The question was at which biaxial strain in the (010) plane the mean nearest-neighbour distance of Al4Sb3As (Cm) comes to 2.626 Å, within 0.002 Å. I answered it by calculations with PBE in SIESTA. The calculations can only be carried out at -1.5, -0.75, 0, +0.75 and +1.5 %, so the answer is limited to these settings.

At 0 %, the first calculation gave 2.605 Å. With the result too low, I relied on the fact that stretching a crystal usually moves its atoms apart. That points towards +0.75 %, which gave 2.616 Å. A linear estimate from the last two runs places the target at about +1.43 %. I ran the nearest available setting, +1.5 %, and obtained 2.626 Å. As this is within the tolerance, no further runs were needed. The search took three runs in total.

Below is a table of all the runs mentioned, kept in their original order.

| strain (%) | mean nearest-neighbour distance (Å) |
|---|---|
| 0 | 2.605 |
| 0.75 | 2.616 |
| 1.5 | 2.626 |